The task was to find the biaxial strain in its plane at which the electron affinity of HfS2 (single layer) reached 5.09 eV, within 0.01 eV. This was determined with MS2 calculations in GPAW. Only the settings 0, +0.75, +1.5 and +2.25 % were available for runs.

The starting point was +2.25 %. The result was 5.01 eV. The initial setting was at one end of the range, and the result was too low. All remaining candidates lay on one side of it. The next run used +1.5 % and gave 5.05 eV.

A straight-line estimate through the last two results gave roughly +0.75 %. Rounded to the nearest available setting, +0.75 %, this yielded 5.09 eV. This satisfied the target value, 5.09 eV, within the tolerance. The search was stopped after three runs.